This section looks for a crystal among 9 crystals that contain tellurium whose band gap is 0.30 eV, give or take 0.06 eV. Candidates are calculated one by one with PBE in GPAW 26.7.0.

The table below summarizes what earlier calculations give for the volume per atom of each candidate.

| candidate | volume per atom (Å³) |
|---|---|
| Cd3Pb3Te3Se2S (Cm) | 28.55 |
| Rb3NbTe4 (I-42m) | 57.34 |
| Cs4PbTeC (R3m) | 58.51 |
| Cs2TeI6 (Fm-3m) | 49.04 |
| ZnHg4Te4Se (I-4) | 33.88 |
| LaTiTeO2 (P4/mmm) | 18.92 |
| KTiTeO (Pmm2) | 27.46 |
| HgTe (rock salt) | 28.93 |
| Cd3Te2S (Cm) | 32.29 |

Looking at earlier results for crystals that contain tellurium, a larger volume per atom usually comes with a larger band gap. The search makes use of this. Starting with Rb3NbTe4, the calculation gives 1.51 eV. The last result is too high, which points to a crystal with a smaller volume per atom. For Cd3Te2S, with 32.29 Å³, we get 0.27 eV. It therefore matches the target of 0.30 eV, and the search is complete.